The aim is to find the biaxial strain in the (0001) plane at which TiMoTe2S2 (P-6m2) has a density of 6.14 g/cm³ within 0.01 g/cm³, using PBE+D3(BJ) calculations in GPAW. Runs are available only at -1.5, -0.75, 0, +0.75 and +1.5 %.

The first run, at −1.5 %, gives 6.33 g/cm³. The current value is too high, and stretching a crystal usually lowers its density. This points to 0 % as the next setting. It gives 6.21 g/cm³. A linear estimate from the last two runs puts the target near +0.88 %. The closest setting available is +0.75 %, and it yields 6.14 g/cm³. The result matches the target of 6.14 g/cm³ within the tolerance, so the search stops after three runs.

The table below lists all runs described above in the order in which they were made.

```
strain (%)	density (g/cm³)
-1.5	6.33
0	6.21
0.75	6.14
```